This search covers 12 crystals that contain lithium. The target is a minimum direct gap of 3.965 eV, within 0.100 eV, calculated with HSE06 in VASP for one candidate at a time. Before these calculations, the structures were relaxed with PBEsol, which is not the method used here. Known values of the mean atomic mass for the candidates are as follows.

```
candidate   structure  mean atomic mass (u)
BaLi3GaTe4      P-43m                  82.0
LiZnPS4           I-4                  33.1
Li3NbTe3S         R3m                  66.1
KLi2AsO4        I-42m                  24.0
LiScS2           R-3m                  29.0
LiCu7O4          C2/m                  43.0
Li2CuBr3        P-3m1                  52.9
LiCuBrCl         P3m1                  46.5
Li5PS4Cl2        Amm2                  22.1
LiCoO2         P6_3mc                  24.5
LiBr         wurtzite                  43.4
LiCr4BiO8       I-4m2                  39.4
```

The choice is guided by earlier results for crystals that contain lithium: in these, a higher mean atomic mass mostly accompanies a smaller minimum direct gap.

1. First, LiCu7O4 is calculated, giving 2.436 eV.
2. This is too low, so a crystal with a lower mean atomic mass is taken next: Li5PS4Cl2, whose mean atomic mass is 22.1 u. It gives 3.915 eV.

This crystal fulfils the requirement. No further candidates are examined.